To find the pressure for which the density of Al2GaSb2As (Imm2) equals 4.725 g/cm³ within 0.020 g/cm³, we run a series of MACE-MPA-0 calculations in MACE. Runs can be carried out at 0, 1.5, 3, 4.5 and 6 GPa but not in between or beyond these settings.

Our first run is at 0 GPa and gives 4.424 g/cm³. So far the value is too low. Since pressure raises the density, the next run moves to the side that this points to, with 3 GPa, and gives 4.644 g/cm³.

A straight line through the last two runs reaches the target at about 4.1 GPa. The nearest available setting is 4.5 GPa, which gives 4.739 g/cm³. Since this lies within the tolerance, no further runs are needed.